## Value of pressure giving a required minimum direct gap for LiInPI (R3m)

Which pressure gives LiInPI (R3m) a minimum direct gap of 0.937 eV, within 0.006 eV? This is determined with PBEsol in VASP 6.6.1. Runs are possible only at the following settings: 0, 0.5, 1 and 2 GPa.

Starting at 0 GPa gives 1.005 eV. Run one, at the limit of the range, gave too high a value, which leaves the settings on one side. Of these, 1 GPa is next and yields 0.936 eV. This is within the tolerance. The search is complete after two runs.